Mean nearest-neighbour distance of AgGaS2 (I-42d) as a function of thickness of a film with (110) faces

At which thickness of a film with (110) faces does the mean nearest-neighbour distance of AgGaS2 (I-42d) come to 2.313 Å, within 0.002 Å? The question is addressed by calculations with PET-OMAD-S, carried out in UPET 0.3.1. Runs can be carried out at 4, 8, 12 and 16 Å, and at no other settings.

Starting at 12 Å, the calculation returns 2.307 Å.

The value is too low. Since one run alone does not indicate the direction, a second calculation follows at 16 Å, yielding 2.314 Å.

This lies within the tolerance, and the search ends.